The biaxial strain in the (0001) plane required for WS2 (P6_3/mmc) to have a minimum direct gap of 2.318 eV, within a tolerance of 0.020 eV, is found through a series of GFN1-xTB calculations in tblite. Calculations are available only at the settings -3, -2, -1 and 0 %.

A first calculation at 0 % yields 2.152 eV.
The value from the first run, made at the end of the available range, is too low. The search accordingly moves to the settings that remain on one side, beginning with −2 %, which gives 2.413 eV.
A straight line through the last two runs reaches the target at about −1.3 %. The nearest available setting is −1 %, which gives 2.314 eV.
The target of 2.318 eV is thereby met within the tolerance, and the search ends after three runs.